Which pressure gives Li (bcc) the product of resistivity and mean free path we want?

At which pressure does the product of resistivity and mean free path of Li (bcc) reach 8.90 ×10⁻¹⁶ Ω m², within 0.04 ×10⁻¹⁶ Ω m²? I answer this with r2SCAN calculations in the unnamed code. Runs are available at 0, 0.5, 1 and 2 GPa and at no other setting.

My first run, at 0 GPa, gives 9.66 ×10⁻¹⁶ Ω m².

Too high on the first run, at a setting that cannot be pushed further: so the remaining candidates all lie on one side. The next run uses 1 GPa and gives 9.24 ×10⁻¹⁶ Ω m².

Drawing a straight line through the last two results, I expect the target near 1.81 GPa. I run the closest available setting, 2 GPa, and get 8.88 ×10⁻¹⁶ Ω m².

That is close enough to 8.90 ×10⁻¹⁶ Ω m², and the search ends.

The following table gathers the runs described above, listed in the order I ran them.

```
pressure (GPa)  resistivity × mean free path (×10⁻¹⁶ Ω m²)
0                                                     9.66
1                                                     9.24
2                                                     8.88
```